# Matching a required transverse speed of sound within a set of crystals that contain oxygen

Among 10 crystals that contain oxygen, a crystal with a transverse speed of sound of 4.6 km/s (tolerance 0.1 km/s) was sought. Each candidate was calculated in turn with PBE+D3 in SIESTA 5.4.2.

Values of volume per atom for all candidates, taken from previous calculations, were as follows.

| candidate | volume per atom (Å³) |
|---|---|
| CdSnO3 (R32) | 13.48 |
| In2Ag3BiO6 (C2/m) | 16.45 |
| LiAuO (I4/mmm) | 13.33 |
| SiCO4 (C222_1) | 9.89 |
| LiBiO3 (R-3c) | 12.58 |
| AlGa2InO6 (R3) | 10.38 |
| Zn3CdO4 (P3m1) | 13.24 |
| ZnO (wurtzite) | 12.27 |
| Ba2ZnHgO4 (P4/mmm) | 18.90 |
| MgZnAl4O8 (F-43m) | 9.70 |

Among crystals that contain oxygen, earlier data showed volume per atom and transverse speed of sound mostly moving in opposite directions: a larger volume per atom usually meant a lower transverse speed of sound. Candidates were picked accordingly.

ZnO was calculated first. Its transverse speed of sound came out at 2.4 km/s.

Since the value fell short of the target, MgZnAl4O8 was chosen for its smaller volume per atom of 9.70 Å³. The result was 4.8 km/s.

The last two results, joined by a straight line, indicated a volume per atom of roughly 9.91 Å³. The next candidate was SiCO4 (9.89 Å³), giving 4.6 km/s.

This crystal fulfilled the target, 4.6 km/s, and the search ended after three runs.